Among 15 mercury-doped crystals, one is sought whose substitution energy is 1.50 eV, within 0.20 eV. Each candidate is calculated in turn, using PET-OMat-S in UPET. The following table collects known values. It lists the distance to the site's neighbours of each candidate, as found in earlier calculations.

| candidate | crystal structure | defect | mean distance to neighbours (Å) |
|---|---|---|---|
| Al4C3 | R-3m | Hg-doped, cell of 28 atoms | 2.272 |
| Al5Ga2InN8 | P-42m | Hg-doped, cell of 32 atoms | 2.224 |
| Sc3InN4 | I4/mmm | Hg-doped, cell of 32 atoms | 2.390 |
| KMgF3 | cubic perovskite | Hg-doped, cell of 35 atoms | 2.917 |
| GaIn2Sb3 | P3m1 | Hg-doped, cell of 24 atoms | 2.814 |
| AlIn2As3 | Imm2 | Hg-doped, cell of 30 atoms | 2.662 |
| NaInSe2 | R-3m | Hg-doped, cell of 28 atoms | 2.899 |
| VGaC2 | Cm | Hg-doped, cell of 40 atoms | 2.302 |
| Al2GaSb3 | P3m1 | Hg-doped, cell of 24 atoms | 2.795 |
| Cu6PtAs | Fm-3m | Hg-doped, cell of 32 atoms | 2.700 |
| In4Sb3As | P-43m | Hg-doped, cell of 32 atoms | 2.800 |
| TiAl3 | I4/mmm | Hg-doped, cell of 36 atoms | 2.870 |
| CsAlO2 | I4_1/amd | Hg-doped, −1% biaxial strain in the (001) plane, cell of 32 atoms | 2.212 |
| CsCdF3 | cubic perovskite | Hg-doped, cell of 40 atoms | 2.334 |
| Al3Sb2As | P3m1 | Hg-doped, cell of 24 atoms | 2.750 |

Earlier results for mercury-doped crystals show that those with a larger distance to the site's neighbours mostly have a lower substitution energy. This guides the choice.

The search starts with Hg-doped CsCdF3. It gives 2.35 eV.

The result is too high. The next candidate is Hg-doped Sc3InN4, with a larger distance to the site's neighbours of 2.390 Å. It gives 2.97 eV.

The result for Hg-doped Sc3InN4 goes the wrong way. The distance to the site's neighbours is therefore not the only factor. The search continues. To bring the value down, we need a larger distance to the site's neighbours. Hg-doped AlIn2As3 has 2.662 Å and gives 1.55 eV.

That matches the target. No further crystal needs to be checked.